We search 12 crystals that contain indium for a band gap of 1.03 eV, allowing a tolerance of 0.10 eV. Each candidate is treated individually with GPAW 26.7.0 at the r2SCAN level. The crystal structures entering these calculations had been optimized with LDA. Known values of mean atomic mass for the candidates are given below.

```
candidate	mean atomic mass (u)
ScAlGaInO6 (R3)	35
GaIn2As3 (I-4m2)	87
GaIn3Sb4 (P-43m)	113
Ga5InSb3As3 (P3m1)	88
InAgAuPd (F-43m)	132
InIrBi (half-Heusler)	172
ScInN2 (Pmmn)	47
GaInAsP (R3m)	73
ScGaIn2O6 (R3)	44
GaInN2 (Pmn2_1)	53
YInCu4 (F-43m)	76
ScInSe3 (P6_3/mmc)	79
```

As earlier results for crystals that contain indium show, candidates whose mean atomic mass is higher usually have a band gap that is smaller. The search is steered by this trend. For the first candidate, InIrBi, the calculation yields 0.00 eV. With the result too low, InAgAuPd is selected for its lower mean atomic mass (132 u). Its calculated value is 0.00 eV. The value lies below the target. The next candidate, Ga5InSb3As3, has a lower mean atomic mass of 88 u and gives 0.00 eV. This result is too low, so a crystal with a lower mean atomic mass is chosen next: GaInN2, with a mean atomic mass of 53 u. It gives 0.97 eV. This identifies the crystal sought, and no further candidates need to be examined.